Our goal: tune the biaxial strain in the (001) plane until the band gap of Cd2TeSe (P-4m2) comes to 0.52 eV, to within 0.01 eV. Each run is a revPBE calculation done in FLEUR. Before any of this, the structures had already been relaxed with PBE. The list of possible settings is short: -4.5, -3, -1.5 and 0 %. Nothing outside that list can be run.

First we try 0 %. The result is 0.55 eV. Since the first run sat at one end of the range and its value was already too high, there is only one direction left to go. So we move to -1.5 %, which gives 0.52 eV. This is close enough to 0.52 eV, and we can stop after two runs.